### PbSO3 (Pnma): density controlled by share of Pb replaced by Ba

Which share of Pb replaced by Ba gives PbSO3 (Pnma) a density of 5.5 g/cm³, to within 0.1 g/cm³? PBEsol runs in Quantum ESPRESSO 7.5 settle this. The accessible settings are limited to 0, 25, 50, 75 and 100 %.

At 100 % the first run gives 4.5 g/cm³. The value from the first run, taken at an end of the range, is too low. This leaves the settings on one side only, and 75 % comes next, giving 4.9 g/cm³. The step helped but did not reach the target. A run further on, at 50 %, yields 5.5 g/cm³. This matches the target of 5.5 g/cm³ within the tolerance, so the search ends after three runs.

The table lists every run, in order of execution.

| share replaced (%) | density (g/cm³) |
|---|---|
| 100 | 4.5 |
| 75 | 4.9 |
| 50 | 5.5 |